# Screening crystals that contain tungsten for a chosen shear modulus

Which of 10 crystals that contain tungsten has a shear modulus of 32.47 GPa, within 0.60 GPa? The shear modulus is computed one candidate at a time with rVV10 in the unnamed plane-wave code. Earlier calculations give the mean nearest-neighbour distance of each candidate:

| candidate | structure | mean nearest-neighbour distance (Å) |
|---|---|---|
| W4TeS7 | P3m1 | 2.471 |
| NbWTe4 | P-6m2 | 2.804 |
| W3Te5O | Cm | 2.468 |
| W4Te7Se | P3m1 | 2.738 |
| WMoTe2Se2 | P-6m2 | 2.671 |
| ZnWO4 | C2/c | 1.867 |
| WMoSe4 | P-3m1 | 2.571 |
| WMoTeS3 | P2_1/m | 2.488 |
| WS2 | R3m | 2.440 |
| TaWSe4 | P-3m1 | 2.603 |

Going by past results for crystals that contain tungsten, those with a larger mean nearest-neighbour distance mostly show a lower shear modulus, and the candidate is chosen accordingly.

1. W4TeS7 goes first and gives a shear modulus of 37.77 GPa.
2. Above the target. A larger mean nearest-neighbour distance is tried with W4Te7Se (2.738 Å), which gives 29.44 GPa.
3. A straight line through the last two results puts the target at a mean nearest-neighbour distance of about 2.641 Å. Closest among those left is WMoTe2Se2 (2.671 Å), which gives 30.04 GPa.
4. Fell short. Next, WMoSe4, whose mean nearest-neighbour distance is smaller at 2.571 Å, gives 32.38 GPa.

WMoSe4 meets the target with 32.38 GPa, against 32.47 GPa, after four runs.